Among 15 crystals of two elements, we looked for a crystal with an effective hole mass of 0.69 mₑ, within 0.05 mₑ. Each candidate was calculated separately with r2SCAN in VASP.

The table below gives the band gap for each candidate, taken from calculations made earlier.

| candidate | structure | band gap (eV) |
|---|---|---|
| Si5Sn | I-4m2 | 0.46 |
| Na2Te | antifluorite | 2.70 |
| KBr | rock salt | 5.07 |
| ZnSe | zinc blende | 1.87 |
| Si3N4 | P31c | 5.34 |
| InF | rock salt | 1.11 |
| SiS2 | C2 | 2.66 |
| HfO2 | fluorite | 4.36 |
| Gd2O3 | P-3m1 | 4.14 |
| Lu2O3 | R-3c | 4.58 |
| AuCl | I4_1/amd | 2.15 |
| SnC7 | P-43m | 1.60 |
| SrSe | rock salt | 2.65 |
| CO2 | C2/c | 7.69 |
| CuCl | wurtzite | 1.00 |

For crystals of two elements, earlier results had shown that the band gap and the effective hole mass mostly rose together, with a larger band gap giving a larger effective hole mass. We relied on this when choosing. The calculation for the first candidate, Gd2O3, gave 1.01 mₑ. That was too high, so a crystal with a smaller band gap came next: Na2Te, whose band gap was 2.70 eV. It gave 0.73 mₑ. That result matched 0.69 mₑ within the tolerance, so the search stopped after two runs.